Sought: the pressure at which Zr2TaNbO8 (P-4m2) has a lattice parameter a of 3.570 Å, within 0.002 Å. Calculations with PET-OMat-S in UPET 0.3.1. Of all settings, only 0, 2.5, 5 and 7.5 GPa can be used for runs.

At 0 GPa the value is 3.597 Å.

The value so far is too high. Since pressure usually shortens the lattice parameters, the next setting is 5 GPa, which gives 3.569 Å.

The search is complete after two runs, as this result lies within tolerance.

Interpolation between runs puts exactly 3.570 Å at about 4.82 GPa.